Selecting crystals that contain sulfur by minimum direct gap

Among 13 crystals that contain sulfur, one with a minimum direct gap of 3.633 eV within 0.100 eV is sought. r2SCAN calculations in VASP treat one candidate at a time. The candidates and their mean atomic masses, known in advance:

```json
[
  {"candidate": "KAu3S2 (C2/m)", "mean atomic mass (u)": 115.69},
  {"candidate": "Zn6TeS5 (P31m)", "mean atomic mass (u)": 56.68},
  {"candidate": "MgCdS2 (R3m)", "mean atomic mass (u)": 50.21},
  {"candidate": "MgCd7Se2S6 (P3m1)", "mean atomic mass (u)": 72.59},
  {"candidate": "MgCu2GeSe2S2 (C2)", "mean atomic mass (u)": 55.76},
  {"candidate": "Zn6Te4SeS (C222)", "mean atomic mass (u)": 84.48},
  {"candidate": "Cd4Te2SeS (R3m)", "mean atomic mass (u)": 101.98},
  {"candidate": "Ge8Te4SeS3 (R-3m)", "mean atomic mass (u)": 79.16},
  {"candidate": "Mg8Se5S3 (R3m)", "mean atomic mass (u)": 42.84},
  {"candidate": "Mg3SeS2 (Imm2)", "mean atomic mass (u)": 36.00},
  {"candidate": "CdGeTeS (R3m)", "mean atomic mass (u)": 86.17},
  {"candidate": "ScCuSO (Pmm2)", "mean atomic mass (u)": 39.14},
  {"candidate": "ZnHg3SeS3 (Pm)", "mean atomic mass (u)": 105.29}
]
```

In earlier results for crystals that contain sulfur, those whose mean atomic mass is higher mostly have a smaller minimum direct gap. The selection follows this rule, restricted to crystals that contain sulfur. The first candidate is KAu3S2, with a minimum direct gap of 1.516 eV. Too low: the search moves to a lower mean atomic mass, choosing Zn6TeS5 (56.68 u). The result is 2.313 eV. Below target, so a lower mean atomic mass is needed. Mg3SeS2, at 36.00 u, gives 3.615 eV. The value lies within the tolerance, so this crystal is the answer to the search.